This exercise finds the share of S replaced by Se giving ZrS2 (P2_1/c) a formation energy of -1.642 eV/atom, within 0.020 eV/atom. All runs are r2SCAN calculations in GPAW. Only the settings 0, 37.5, 62.5, 75 and 100 % are available for runs.

The first run, at 75 %, gives -1.543 eV/atom. The result exceeds the target. A second run at 37.5 % is needed to see the trend, and it yields -1.654 eV/atom. This falls within the tolerance. The search is complete after two runs.